This page records a search among 10 crystals that contain vanadium for a formation energy of -0.636 eV/atom (tolerance 0.090 eV/atom). Calculations were done one by one with PBEsol in VASP.

I collected the volume per atom of the candidates from earlier calculations in this table:

```
candidate    structure  volume per atom (Å³)
VW3Si4Ge4         Imm2                 13.96
V6NiSi            Pm-3                 12.43
Na2Li2VInO6         Cm                 14.36
VCoSi            P-62m                 11.69
V4SiC3        P6_3/mmc                  9.91
V6BiSb3            R3m                 17.50
TaNb2VN4        P4/mmm                 10.10
Mg2VBO6             R3                  9.48
HfTi2VO8          C2/m                 10.65
VNi2Pd3Si3        Amm2                 12.94
```

In earlier results for crystals that contain vanadium, the formation energy is mostly higher when the volume per atom is larger. This trend guides the choice. I began with VNi2Pd3Si3 and got -0.514 eV/atom. Too high. I moved to VCoSi, whose volume per atom is smaller at 11.69 Å³, and got -0.605 eV/atom. That is close enough to -0.636 eV/atom, so the search ends with this crystal.